### Share of Se replaced by S as a handle on the lattice parameter b of Mg3ZnSe4 (Cm)

I looked for the share of Se replaced by S that brings the lattice parameter b of Mg3ZnSe4 (Cm) to 4.012 Å, within 0.006 Å, using PET-OMAD-S in UPET. Only 0, 25, 50, 75 and 100 % are available as settings for the runs, so intermediate values can't be checked directly.

First run: 50 %, giving 4.031 Å.

The value is above the target, but a single run doesn't show the direction. A second run at 75 % gives 4.016 Å.

This one is inside the tolerance, which ends the search.